At which strain along [001] under uniaxial stress does the volume per atom of MoB (I4_1/amd) come to 10.07 Å³, within 0.01 Å³? Calculations with r2SCAN in the unnamed code answer this. At present, the runs are limited to -4.5, -3, -1.5 and 0 %.

At 0 %, the starting run gives 10.29 Å³. It is known that stretching a crystal usually gives it more volume. With the current value too high, the next setting is -3 %, and it gives 10.14 Å³. By a linear estimate from the last two runs, the target lies at about -4.4 %. Running at -4.5 %, the nearest available setting, gives 10.07 Å³. That is within the tolerance. The setting sought is -4.5 %, with 10.07 Å³, found after three runs.

Below is a record of each run described so far, listed in the order in which it was carried out.

| strain (%) | volume per atom (Å³) |
|---|---|
| 0 | 10.29 |
| -3 | 10.14 |
| -4.5 | 10.07 |